A screen of films that contain gallium for a given ionisation energy

The question here is which of the 8 films that contain gallium comes to an ionisation energy of 5.662 eV, to within 0.040 eV. Calculations are done one candidate at a time, with HSE06+D3(BJ) in VASP. The crystal structures had been relaxed beforehand with r2SCAN, not with the method used for these calculations.

Earlier calculations give the following values of band gap for the candidates:

| candidate | crystal structure | film | band gap (eV) |
|---|---|---|---|
| InGaZnO4(11-20) | R3m | 8.2 Å | 3.041 |
| Ga3Sb2As(010) | Imm2 | 19.0 Å | 0.978 |
| GaIn2Sb2As(010) | Imm2 | 6.6 Å | 0.577 |
| Al2GaIn2P5(11-20) | R3m | 8.0 Å | 2.104 |
| Ga2InSbAs2(11-20) | P3m1 | 4.3 Å | 2.073 |
| Ga4Sb3As(010) | Cm | 8.5 Å | 1.301 |
| Ga3In2As4P(11-20) | R3m | 4.1 Å | 2.327 |
| GaIn2SbAs2(010) | Imm2 | 19.3 Å | 0.957 |

Earlier results for films that contain gallium show that those with a larger band gap mostly have a higher ionisation energy, and this guided the choice of candidates.

A first calculation for Ga4Sb3As(010) returns 5.024 eV. The value is below the target, so Ga2InSbAs2(11-20) is chosen for its larger band gap of 2.073 eV. Its result is 5.525 eV. Draw a straight line through the last two results. It reaches the target near a band gap of 2.284 eV. The closest remaining candidate is Ga3In2As4P(11-20) (2.327 eV), and it gives 5.678 eV. The result lies within the tolerance, which makes this the crystal being looked for.